This search looks for the biaxial strain in the (10-10) plane that brings the Fermi velocity of MoP (WC type) to 5.86 ×10⁵ m/s (tolerance 0.02 ×10⁵ m/s). Calculations use PBE in VASP 6.6.1. The available settings are limited to 0, +1.5, +3 and +4.5 %, and the answer must be sought among these.

We started at 0 % and got 6.05 ×10⁵ m/s. Since the first run already used an extreme setting and its value was too high, the search can only move one way. +1.5 % is next and gives 5.98 ×10⁵ m/s. The linear estimate says about +4.1 %. We ran the nearest available setting, +4.5 %, and got 5.65 ×10⁵ m/s. Drawing a straight line through the last two points puts the target near +2.6 %. So next is +3 %: 5.85 ×10⁵ m/s. That is within the tolerance, so the search stops here after four runs.

The table below collects the runs above, oldest first.

| strain (%) | mean Fermi velocity (×10⁵ m/s) |
|---|---|
| 0 | 6.05 |
| 1.5 | 5.98 |
| 4.5 | 5.65 |
| 3 | 5.85 |